Target: an effective electron mass of 0.52 mₑ, within 0.01 mₑ, among 9 crystals that contain boron. Each candidate is calculated in turn with r2SCAN+D3(BJ)-ATM in the unnamed code. Earlier calculations give the following values of band gap for the candidates.

```
candidate,band gap (eV)
B6PN5 (Cm),1.623
Sc3Al3Ga2In3BN12 (P3),1.649
ScBN2 (R-3m),0.518
KSi2BO6 (P2_12_12_1),6.252
Sc3Al3In5BN12 (P31m),1.390
AlB3N4 (Imm2),2.996
Sc3Al3Ga3In2BN12 (P3),2.116
In5BN6 (P31m),0.445
Sc3Al3GaIn4BN12 (P3),1.701
```

Among crystals that contain boron, a larger band gap has mostly gone with a larger effective electron mass in earlier results. The choice is guided by this.

A first calculation, for In5BN6, gives 0.07 mₑ. Too low. Next comes KSi2BO6, whose band gap is larger (6.252 eV). Result: 0.52 mₑ. With this, a crystal matching the target of 0.52 mₑ is identified. The search ends here.